The task here is to pick out, from 14 crystals that contain rhodium, one with a density of states near the Fermi level of 1.9 states/eV per atom to within 0.1 states/eV per atom. The density of states near the Fermi level is calculated one crystal after another, using LDA in FLEUR MaX-R8.1. These runs start from structures that r2SCAN had already relaxed.

Each candidate's mean atomic mass is already available. The list:

```
candidate             mean atomic mass (u)
Rh2As (antifluorite)                    94
Al3Rh (P6_3/mmc)                        46
VRh8 (I4/mmm)                           97
SrRhAs (P6_3/mmc)                       88
Rh7W (Fm-3m)                           113
Al3Rh2 (P-3m1)                          57
TiRh (CsCl type)                        75
ScRhGe (P-62m)                          73
NiPt2Rh (P3m1)                         138
Al4Ni3Rh (P4/mmm)                       48
YRh (CsCl type)                         96
Cu2Rh (P-3m1)                           77
Al2RhIr (Heusler)                       87
Ni2Rh7 (P-31m)                          93
```

For crystals that contain rhodium, previous results show the density of states near the Fermi level is mostly higher where the mean atomic mass is higher. We use this to pick the next candidate. Starting with Cu2Rh, the calculated density of states near the Fermi level is 0.8 states/eV per atom. That's too low, so next is a crystal with a higher mean atomic mass: NiPt2Rh, at 138 u. It gives 1.9 states/eV per atom. That is the one. Finished after two runs.